# Screening crystals that contain nitrogen for a given shear modulus

Which of 9 crystals that contain nitrogen has a shear modulus of 167 GPa, within 4 GPa? We calculate the shear modulus one candidate at a time with PBEsol in VASP 6.6.1.

Below is the formation energy of each candidate, as obtained in earlier calculations.

| candidate | structure | formation energy (eV/atom) |
|---|---|---|
| YHfN2 | R-3m | -1.9977 |
| YAl2GaN4 | Cm | -1.1402 |
| YScIn2N4 | R-3m | -0.8996 |
| Si3N4 | I-43d | -1.1777 |
| GaAl3N4 | Cm | -1.2932 |
| Y2ScAlN4 | Cmmm | -1.5513 |
| GaN | NiAs type | -0.0528 |
| Ba3SrBr2N2 | Pm | -1.3721 |
| NbVCN | P-6m2 | -0.7687 |

Among crystals that contain nitrogen, a higher formation energy has mostly gone with a lower shear modulus in earlier results, and the search uses this as a guide.

The first candidate is NbVCN, and its shear modulus comes out as 102 GPa. The value is short of the target, so we pick Y2ScAlN4, whose formation energy is lower at -1.5513 eV/atom. The calculation gives 120 GPa. Too low. The next choice is YHfN2, whose formation energy of -1.9977 eV/atom is lower, and its result is 166 GPa. This crystal falls within the tolerance and is therefore the match. The search took three runs.